Finding a target band gap among crystals that contain zinc

Here is how I searched the 10 crystals that contain zinc for one with a band gap of 1.6 eV, to within 0.1 eV. Each band gap was calculated separately with SCAN in VASP. I should add that the structures used here had already been relaxed with PBEsol. Below is a table of the candidates with their mean atomic mass, known in advance.

<table>
<tr><th>candidate</th><th>structure</th><th>mean atomic mass (u)</th></tr>
<tr><td>MgZnCd2S4</td><td>P222_1</td><td>55.34</td></tr>
<tr><td>ZnAlCd</td><td>P4mm</td><td>68.26</td></tr>
<tr><td>Zn5PbS6</td><td>P3m1</td><td>60.54</td></tr>
<tr><td>Zn7Se2S5</td><td>I-4m2</td><td>55.42</td></tr>
<tr><td>Zn5SeS4</td><td>I-4m2</td><td>53.41</td></tr>
<tr><td>LaZn2</td><td>cubic Laves</td><td>89.89</td></tr>
<tr><td>Mg2ZnO3</td><td>C2/m</td><td>27.00</td></tr>
<tr><td>Mg3Zn2O5</td><td>R-3m</td><td>28.37</td></tr>
<tr><td>InGaZnO4</td><td>R3m</td><td>44.85</td></tr>
<tr><td>LaZn2</td><td>Imma</td><td>89.89</td></tr>
</table>

For crystals that contain zinc, earlier results show the mean atomic mass and band gap mostly move in opposite directions: where the mean atomic mass is higher, the band gap is mostly smaller. That guided the choice.

The search began with LaZn2 (Imma), at 0.0 eV. The value fell short, so I went on to Zn5PbS6, whose mean atomic mass of 60.54 u is lower. It came out at 0.7 eV. That is too low, so next I took a crystal with a lower mean atomic mass: InGaZnO4, whose mean atomic mass is 44.85 u. It gave 1.6 eV. That makes this crystal the one being looked for, and the search stops here.